Which of the films with (001) faces has the wanted electron affinity

Using optB88-vdW in SIESTA, we calculate the electron affinity of 11 films with (001) faces one at a time until one reaches 0.80 eV, within 0.08 eV. From earlier calculations, the band gap of each candidate is already known, and the values are listed below.

```
candidate       crystal structure                     film  band gap (eV)
Rb3B3H8F4(001)                  –   10 Å, F at the surface            5.8
SrCa2S3(001)                    –   9 Å, Ca at the surface            2.6
Ba2SrS3(001)                    –   9 Å, Ba at the surface            2.1
SrS(001)                        –   9 Å, Sr at the surface            2.5
KHgSe(001)                      –    7 Å, K at the surface            1.1
CaCl2(001)                   Pnnm                    4.1 Å            5.8
RbBH4(001)                      –   10 Å, H at the surface            6.0
SrPb2S3(001)                    –   9 Å, Pb at the surface            1.0
ZrO2(001)                I4_1/amd                    8.0 Å            3.1
Sr2PdO3(001)                    –  13 Å, Sr at the surface            0.3
CsHgSe(001)                     –   7 Å, Cs at the surface            1.3
```

Since earlier results for films with (001) faces show that a larger band gap mostly comes with a smaller electron affinity, we choose the next candidate with this in mind.

Beginning with RbBH4(001), we find an electron affinity of 0.66 eV. As this falls short, the next choice is Rb3B3H8F4(001), whose band gap of 5.8 eV is smaller, and its result is 0.77 eV. This is the crystal we were looking for, so the search ends here after two runs.